## Tuning the mean nearest-neighbour distance of FeNiPdPt (Pmm2) by biaxial strain in the (100) plane

I wanted to find the biaxial strain in the (100) plane at which FeNiPdPt (Pmm2) had a mean nearest-neighbour distance of 2.58 Å, to within 0.01 Å, and ran MACE-MPA-0 calculations in MACE to find it. The set of settings open to calculation was -3.6, -2.4, -1.2 and 0 %, and nothing else.

My first run was at 0 %. It gave 2.64 Å. With the result too high, I used the fact that stretching a crystal usually moves its atoms apart to pick the side of the next step. -1.2 % gave 2.62 Å.

A linear estimate from the previous two points gave about -3.6 %. I ran the nearest available setting, -3.6 %, which gave 2.55 Å. Drawing a straight line through the last two results put the target at roughly -2.6 %, so I ran the closest available setting, -2.4 %. It gave 2.58 Å. With that run inside the tolerance, the search was complete after four runs.